The mean nearest-neighbour distance of Ti2TaVSi4 (Pmmm) is to be brought to 2.558 Å, within 0.001 Å, by adjusting the strain along [100] under uniaxial stress. Each setting is calculated with PET-OMat-S using UPET. Calculations are available only at the following settings: -1.2, 0, +1.2 and +2.4 %.

The first run, at -1.2 %, gives 2.545 Å.

Because stretching a crystal usually moves its atoms apart, a value that is too low points the search towards +1.2 %, where the result is 2.558 Å. This value is acceptable, being within the tolerance, and the search concludes with two runs in all.